A target longitudinal speed of sound among crystals that contain germanium

This part of the data set looks for a crystal among 10 crystals that contain germanium whose longitudinal speed of sound is 4.174 km/s, to within 0.100 km/s. Candidates are calculated one after the other with PET-OMat-S in UPET. Values of the volume per atom for all candidates, taken from earlier calculations, appear in the following table.

| candidate | volume per atom (Å³) |
|---|---|
| Ge15Pb (P3m1) | 25.1 |
| Si5Ge8Sn3 (Cm) | 24.6 |
| MoSiGe (I4mm) | 14.4 |
| NiPdSiGe (P2_1/m) | 14.4 |
| Ge5SnTe4Se2 (Cm) | 27.8 |
| Ti4NiPt3Ge4 (R3m) | 17.3 |
| Fe3GeN (Cmcm) | 10.6 |
| SiGe (Pmma) | 21.9 |
| Ge2SiN4 (Cc) | 11.0 |
| CoPtGe (half-Heusler) | 15.2 |

The choice of candidates followed a trend seen in earlier results for crystals that contain germanium, where a larger volume per atom mostly comes with a lower longitudinal speed of sound.

The first candidate is Si5Ge8Sn3, which gives 4.958 km/s.

That result is too high, so the next candidate is a crystal with a larger volume per atom: Ge5SnTe4Se2, whose volume per atom is 27.8 Å³. It gives 3.061 km/s.

According to a linear estimate based on the last two results, a volume per atom of about 25.9 Å³ should meet the target. Of the remaining candidates, Ge15Pb lies closest at 25.1 Å³, and the calculation returns 4.216 km/s.

This crystal is therefore the one the search was looking for, found after three runs.